### Adjusting biaxial strain in the (010) plane to reach a target in-plane stress in TiTa2VC4 (P2/m)

For TiTa2VC4 (P2/m), the question is which biaxial strain in the (010) plane gives an in-plane stress of −11.9 GPa, with a tolerance of 1.0 GPa. The runs use PET-OMAD-S in UPET. Calculations are available only at -2, -1, +1 and +2 %.

Starting at +2 %, the result is 10.4 GPa. So far the value is too high. It is known that more stretching needs more tensile stress, and this points to +1 % as the next setting. The calculation there gives 5.3 GPa.

A straight line through the last two runs reaches the target at about −2.4 %. The nearest available setting is −2 %, which gives −11.8 GPa. Since the value is now within the tolerance, no further runs are needed. The search took three runs in all.

For reference, the runs are summarized below in the order in which they were performed.

```
strain (%)	in-plane stress (GPa)
2	10.4
1	5.3
-2	-11.8
```